The task is to find, among 8 crystals of space group P-6m2, a crystal with a maximum zone-centre phonon frequency without LO shift of 991.23 cm⁻¹, to within 30.00 cm⁻¹. Each candidate is calculated separately with LDA in SIESTA 5.4.2. The mean nearest-neighbour distance of each candidate has been calculated before. These results are collected below.

```
candidate  mean nearest-neighbour distance (Å)
TaCo6W                                    2.44
Ca2SeS                                    2.78
B2PN                                      1.68
K2ZnCdAs2                                 2.83
BAs                                       1.95
InBC                                      2.03
ZnPbS2                                    2.65
K2ZnHgAs2                                 2.84
```

For crystals of space group P-6m2, earlier results suggest a pattern. Where the mean nearest-neighbour distance is larger, the maximum zone-centre phonon frequency without LO shift is mostly lower. We let this guide the search. The first candidate is K2ZnHgAs2, which gives 220.04 cm⁻¹. We are below the target, so the next crystal should have a smaller mean nearest-neighbour distance. InBC fits, with 2.03 Å, and gives 1004.14 cm⁻¹. This is within the tolerance of the target, so this crystal is the one we were looking for.